I am looking for the pressure at which the lattice parameter b of SnSiO4 (Cmmm) comes to 6.4371 Å (within 0.0040 Å), using MACE-MPA-0+D3(BJ) in MACE 0.3.16. Runs are possible only at 0, 2, 4 and 8 GPa, so the answer has to come from these settings.

At 0 GPa I get 6.4783 Å.

The value so far was too high. Since pressure usually shortens the lattice parameters, I moved to 4 GPa, on the side this points to, and obtained 6.4349 Å.

That is close enough to the target of 6.4371 Å, and the search ends here.

To reach exactly 6.4371 Å, the interpolated setting would be about 3.80 GPa.